The band gap of 8 crystals of space group Pa-3 is not yet known. One with 2.6 eV, within 0.3 eV, is wanted. They are calculated one at a time with HSE06 in the unnamed plane-wave code.

For each candidate, the volume per atom is already known from earlier calculations. The values follow.

```
candidate	volume per atom (Å³)
MgO2	9.411
MoP2	17.966
SiO2	7.242
PtSe2	19.350
PdSe2	19.945
ZnO2	9.716
CdO2	12.534
GeN2	8.418
```

Earlier results for crystals of space group Pa-3 show that a larger volume per atom mostly goes with a smaller band gap. This guides the choice among the candidates.

First comes PtSe2, with a band gap of 0.0 eV. This is below the target. A candidate with a smaller volume per atom is needed, and MoP2 (17.966 Å³) is chosen. It gives 0.0 eV. The value is too low. So the next pick is CdO2, whose volume per atom is smaller, at 12.534 Å³. It gives 3.1 eV. The search ends without a match. The results so far and the rule behind the search put the wanted volume per atom between 12.534 Å³ and 17.966 Å³. No untried candidate falls in that range. The closest result was for CdO2, at 3.1 eV.